Selecting from crystals of space group P-1 by bulk modulus

Task: among 17 crystals of space group P-1, find one whose bulk modulus is 47.16 GPa, within 9.00 GPa. The bulk modulus comes from PET-OMAD-S calculations in UPET, done one at a time.

Earlier calculations give the mean nearest-neighbour distance for each candidate, as listed below.

```
candidate,mean nearest-neighbour distance (Å)
TaNbRe2Si8,2.6156
WSnTe2Se2,2.6307
TaNb2WO8,1.9945
Pd2PtSnTe4,2.6381
Ta2NbWO8,1.9954
ZrHfPb4,3.0654
RuSb4,2.6220
Sc2Al3GaN6,2.0578
ReSb4,2.6378
RhSb2Se8,2.5394
V2GaBiO8,1.8120
HfTa2Nb2C5,2.2145
V2AlGaO8,1.7902
RuAs4,2.4306
Si4GeC,1.9955
Rh2SbSe8,2.4968
VW2MoSi8,2.5587
```

The search relies on a trend seen in earlier results for crystals of space group P-1. Those with a larger mean nearest-neighbour distance mostly have a lower bulk modulus.

Rh2SbSe8 is calculated first. The result is 56.77 GPa.

That is too high, so the next candidate has a larger mean nearest-neighbour distance: RhSb2Se8, with 2.5394 Å. It gives 46.33 GPa.

RhSb2Se8 gives 46.33 GPa, which meets the target. The search needed two runs.